The question here is what shear strain between [100] and [010] brings the minimum direct gap of Pb4Te2SeS (P2/m) to 0.93 eV, to within 0.01 eV. Calculations with HSE03 in VASP 6.6.1 answer it. All structures come from an earlier relaxation with PBE. Calculations were possible at 0, +1.8, +3.6 and +5.4 %, and at no other settings.

At +5.4 % the result is 0.65 eV. First run: an extreme setting, and the value is too low. There is nothing further out in that direction, so the search moves the other way. +1.8 % gives 0.85 eV.

The last two runs, joined by a straight line, hit the target at roughly +0.4 %. 0 % is the nearest setting I can use, and it gives 0.92 eV. Close enough to the target of 0.93 eV. Done after three runs.